## Search over share of Se replaced by S for a chosen Young's modulus of ZnSe (zinc blende)

The aim was to find the share of Se replaced by S at which the Young's modulus of ZnSe (zinc blende) reached 86.8 GPa, within 0.7 GPa. This was determined by calculations with PBEsol in VASP 6.6.1. Only the settings 0, 25, 50, 75 and 100 % were open to calculation.

The search began at 100 %, where the calculation gave 90.4 GPa.

At the outermost setting, the first run had returned a value above the target. The search continued on the one remaining side with 50 %, which gave 82.4 GPa.

A linear estimate from the last two runs gave about 77 %, and the calculation was therefore made at 75 %, the nearest setting, yielding 87.0 GPa.

This lay within the tolerance, and no further settings were tried.